## Choice of strain along [001] under uniaxial stress for a target uniaxial stress in ZnAl4Pt (I422)

This entry determines, by PET-OMAD-S calculations in UPET, the strain along [001] under uniaxial stress at which ZnAl4Pt (I422) attains a uniaxial stress of 1.7 GPa within 0.2 GPa. For this question I am restricted to runs at -1.6, -0.8, +0.8 and +1.6 %.

At −0.8 % the result is −1.0 GPa. With the value too low at this point, I use the fact that more stretching needs more tensile stress. Accordingly I run +0.8 % next, which gives 1.0 GPa. Drawing a straight line through the two latest results, I expect the target at roughly +1.36 %. The nearest setting I can use is +1.6 %. It gives 1.8 GPa. The result falls inside the tolerance, and I stop the search at this point.